Which of 9 crystals that contain indium has a maximum zone-centre phonon frequency without LO shift of 285.73 cm⁻¹, within 20.00 cm⁻¹? We calculate the maximum zone-centre phonon frequency without LO shift for one candidate at a time, using optB86b-vdW in VASP.

Each candidate comes with a known mean atomic mass, as listed here.

| candidate | structure | mean atomic mass (u) |
|---|---|---|
| InC | P6_3/mmc | 63.4 |
| GaInS2 | P-6m2 | 62.2 |
| Sc2InN3 | P-3m1 | 41.1 |
| ScInN2 | R-3m | 46.9 |
| LiIn | Fd-3m | 60.9 |
| In2Sn | antifluorite | 116.1 |
| Al2GaInN4 | P-42m | 36.8 |
| LuIn3 | Cu3Au type | 129.9 |
| GaIn2Sb2P | I-4m2 | 95.6 |

Earlier results for crystals that contain indium show that those with a higher mean atomic mass mostly have a lower maximum zone-centre phonon frequency without LO shift. We use this to guide the choice. We begin with GaInS2. Its maximum zone-centre phonon frequency without LO shift comes out as 330.41 cm⁻¹. The value is above the target. We therefore choose InC, which has a higher mean atomic mass of 63.4 u, and obtain 481.45 cm⁻¹. The result for InC moved away from the target, against the rule of thumb. So the mean atomic mass is not all that matters. The search goes on. We are above the target, so the next crystal should have a higher mean atomic mass. GaIn2Sb2P fits, with 95.6 u, and gives 278.08 cm⁻¹. We are now within the tolerance, so this is the crystal the search was meant to find.